Search over biaxial strain in the (001) plane for a target mean nearest-neighbour distance in NiGe (Pnma)

We look for the biaxial strain in the (001) plane that gives NiGe (Pnma) a mean nearest-neighbour distance of 2.3437 Å, to within 0.0007 Å, using MACE-MPA-0 in MACE. We can run the calculations only at -3, -2, -1 and 0 %.

The run at 0 % gives 2.3546 Å. The value so far is too high. Since stretching a crystal usually moves its atoms apart, the next run moves to -1 %, which gives 2.3498 Å.

Drawing a straight line through the last two points puts the target near -2.3 %. At -2 %, the nearest option, we obtain 2.3451 Å. We continue in the same direction, to -3 %, since the last step falls short. Result: 2.3414 Å. Neither -3 % nor -2 % gives a result within the tolerance of the target value, although 2.3437 Å lies between them and the two settings are neighbours. -2 % is closer, at 2.3451 Å. Drawing a straight line between the two results, the target falls at about -2.4 %.